**Selecting one of the crystals that contain tantalum by its formation energy**

This search goes through 10 crystals that contain tantalum to find a formation energy of -0.70 eV/atom within 0.09 eV/atom. The calculations use PBEsol in VASP, one candidate at a time. The mean atomic mass is available for all candidates and appears in the following table.

```
candidate     structure  mean atomic mass (u)
Ta2S5              Pmm2                    75
Ta2NbWSe8           P-1                   106
Na2TaNbO6           R-3                    42
La3Y3TaNbS14         P1                    64
TaNbP2               Pm                    84
TaIr2MoSi2       Pmc2_1                   120
Ta3CrMo2N6         P3m1                    73
NaTaNbAgO6           R3                    50
ScTaO4           Cmc2_1                    48
TaCo4W            P-6m2                   100
```

Among crystals that contain tantalum, a higher mean atomic mass mostly goes with a higher formation energy. This is known from earlier results. We use it to choose the next candidate.

1. Candidate 1 is Ta3CrMo2N6. Its formation energy is -0.88 eV/atom.
2. This result is too low, so the next candidate should have a higher mean atomic mass. It is Ta2S5, with a mean atomic mass of 75 u, and gives -0.64 eV/atom.

This crystal meets the target within the tolerance. The search is complete.